### Picking a crystal from crystals that contain titanium by its effective electron mass

I looked for a crystal among 11 crystals that contain titanium with an effective electron mass of 0.7 mₑ, give or take 0.1 mₑ. Each candidate was calculated in turn with rSCAN in VASP. All structures come from an earlier relaxation with PBE. From earlier calculations I have the band gap for every candidate:

```
candidate            structure  band gap (eV)
TiSiO4                  P6_3mc           4.39
Ba3HfTi2O9                Amm2           2.63
Mg2ZrTiO6               P4/mmm           1.70
LaTi2TaO8                I-4m2           2.91
ZrTiSn2O6                 Amm2           1.85
ZrHf2TiO8                 Pmm2           2.66
HfTiO4                   I-4m2           2.54
ZrTi3O8                  P-4m2           2.41
SrTiO3        cubic perovskite           2.15
TiO2                    P3_121           3.77
BaSr2Ti2SnO9              P3m1           2.78
```

In earlier results for crystals that contain titanium, the effective electron mass is mostly larger when the band gap is larger. This trend guides the choice.

I began with Ba3HfTi2O9 and got 0.9 mₑ. Since the result is above the target, I picked ZrTi3O8, with a smaller band gap of 2.41 eV. Its result is 0.7 mₑ. This crystal is the match, and the search is finished after two runs.